The question was at which biaxial strain in the (001) plane Zr2SiGeS2 (P-4m2) would have an in-plane stress of 2.1 GPa, to within 0.5 GPa. Calculations with PBEsol in CP2K were used to answer it. Calculations could be done only for the settings -1.6, -0.8, +0.8 and +1.6 %, and no values between or beyond these were available.

The search began at -1.6 %, with a result of -5.1 GPa. At this point the value was too low. From physics, more stretching needs more tensile stress. Following this, -0.8 % was run next and gave -2.5 GPa. From a straight line through the two most recent runs, the target lay at about +0.62 %. The next run was made at +0.8 %, the nearest available setting, and gave 2.3 GPa. This result was close enough to the target of 2.1 GPa, and the search was stopped after three runs.

Every calculation mentioned so far is shown in the table below, listed in the order in which it was run.

```
strain (%),in-plane stress (GPa)
-1.6,-5.1
-0.8,-2.5
0.8,2.3
```